Finding the biaxial strain in its plane at which AlB3P2N2 (single layer) reaches a chosen mean nearest-neighbour distance

Our question concerns AlB3P2N2 (single layer): for which biaxial strain in its plane is its mean nearest-neighbour distance equal to 1.602 Å, within a tolerance of 0.002 Å? We answer it by calculation, using UPET with PET-OMat-S. In the present case, a calculation can be run at -3, -1.5, 0, +1.5 and +3 % only.

Our starting point is 0 %, which gives 1.621 Å. The value so far is too high. We know that stretching a crystal usually moves its atoms apart, so the next setting to try is -3 %. It gives 1.601 Å.

The result meets the target of 1.602 Å within the tolerance, and no further runs are needed. Interpolating between the calculated points, we expect exactly 1.602 Å at about -2.85 %.